The question is at which share of Si replaced by Ge the density of Si3Sn (P3m1) comes to 3.576 g/cm³, within 0.090 g/cm³. It is settled by PBEsol calculations run in VASP 6.6.1. We can run at 0, 33.3, 66.7 and 100 %, nothing in between.

First run at 100 % gives 5.452 g/cm³.

Since the first run was at the end of the range and already came out too high, the search can move in one direction only. 33.3 % gives 4.276 g/cm³.

Right direction, but too short a step. Going further, to 0 %, gives 3.621 g/cm³.

Close enough to 3.576 g/cm³, and the search stops here.